Among 14 crystals that contain tin, the goal is a minimum direct gap of 1.071 eV, within 0.080 eV. Candidates are calculated individually with SCAN+rVV10 using VASP 6.6.1.

For each candidate we already have the mean nearest-neighbour distance from earlier calculations:

```json
[
  {"candidate": "SnS", "structure": "Cmcm", "mean nearest-neighbour distance (Å)": 2.578},
  {"candidate": "ZrSn3Se8", "structure": "P-3m1", "mean nearest-neighbour distance (Å)": 2.710},
  {"candidate": "Mg2GeSnO6", "structure": "C2/m", "mean nearest-neighbour distance (Å)": 1.977},
  {"candidate": "BeSnP2", "structure": "I-42d", "mean nearest-neighbour distance (Å)": 2.269},
  {"candidate": "BaCaSn2O6", "structure": "P4/mmm", "mean nearest-neighbour distance (Å)": 2.197},
  {"candidate": "Sn4TeS7", "structure": "P3m1", "mean nearest-neighbour distance (Å)": 2.603},
  {"candidate": "SrCaSn2O6", "structure": "P4/mmm", "mean nearest-neighbour distance (Å)": 2.183},
  {"candidate": "LaTaSn2O6", "structure": "Fm-3m", "mean nearest-neighbour distance (Å)": 2.218},
  {"candidate": "SiSnPb2P4", "structure": "I-4", "mean nearest-neighbour distance (Å)": 2.443},
  {"candidate": "MgSn2S3", "structure": "Immm", "mean nearest-neighbour distance (Å)": 2.699},
  {"candidate": "ScTaSn2O6", "structure": "Fm-3m", "mean nearest-neighbour distance (Å)": 2.160},
  {"candidate": "PdSnS", "structure": "Pca2_1", "mean nearest-neighbour distance (Å)": 2.496},
  {"candidate": "SnS2", "structure": "CdI2 type", "mean nearest-neighbour distance (Å)": 2.569},
  {"candidate": "BeSnAs2", "structure": "I-42d", "mean nearest-neighbour distance (Å)": 2.352}
]
```

In crystals that contain tin, the mean nearest-neighbour distance and minimum direct gap have tended to move in opposite directions in earlier results: a larger mean nearest-neighbour distance mostly means a smaller minimum direct gap. That guides the search.

Starting with BaCaSn2O6, the calculated minimum direct gap is 2.114 eV. That is too high, so the next candidate should have a larger mean nearest-neighbour distance: PdSnS, with 2.496 Å. It gives 0.444 eV. Fitting a straight line to the last two results suggests a mean nearest-neighbour distance of about 2.384 Å. Among the remaining candidates, BeSnAs2 (2.352 Å) is nearest, and it gives 1.060 eV. This crystal matches the target within tolerance, which ends the search.